### Determination of the biaxial strain in the (0001) plane at which Si3N4 (P31c) attains a specified minimum direct gap

For Si3N4 (P31c), runs with GFN1-xTB in tblite were used to locate the biaxial strain in the (0001) plane that gives a minimum direct gap of 4.93 eV ± 0.01 eV. Before the present calculations, each structure was relaxed with PBEsol. The search is restricted to the computed settings, namely 0, +0.5, +1 and +1.5 %.

Starting at 0 %, the value obtained is 5.24 eV. The search began at the end of the range of settings. That result exceeded the target, which leaves settings in only one direction. Accordingly, +0.5 % followed, with a result of 5.14 eV. A straight line through the last two runs reaches the target at about +1.55 %. The nearest available setting is +1.5 %, which gives 4.94 eV. This is within the tolerance, and the search ends here.

The following table gives all runs described above, in the order in which they were made.

```
strain (%)  minimum direct gap (eV)
0                              5.24
0.5                            5.14
1.5                            4.94
```